### Target electronic permittivity of RbAu (CsCl type): search over biaxial strain in the (001) plane

At which biaxial strain in the (001) plane does the electronic permittivity of RbAu (CsCl type) reach 4.94, within 0.01? This is determined by calculations with r2SCAN in the unnamed code. Relaxation of the crystal structures had been carried out with PBE in advance. No settings other than 0, +0.75, +1.5 and +2.25 % were considered in the calculations.

At 0 %, the first run yields 4.98. A value that was too high was obtained in the first run, which used one of the two extreme settings. The remaining candidates all lay on one side, and +1.5 % was taken next. The result was 4.89.

A linear estimate through the last two results gives about +0.67 %. The closest available setting, +0.75 %, is used next and yields 4.94. The target 4.94 is thereby reached within the tolerance, and no further runs were made.